Thickness of a hydrogen-capped film with (10-10) faces and the ionisation energy of SiGe (wurtzite)

Search for the thickness of a hydrogen-capped film with (10-10) faces that brings the ionisation energy of SiGe (wurtzite) to 4.288 eV, within 0.010 eV. The values are calculated with PBE in SIESTA. The geometries come from an earlier relaxation with PBEsol. Runs can be made only at 6.8, 10.2, 13.6 and 16.9 Å. Settings in between cannot be run.

A first calculation at 13.6 Å yields 4.338 eV.

This is too high. One run does not show the direction. A second run at 16.9 Å gives 4.293 eV. This lies within the tolerance. The search ends.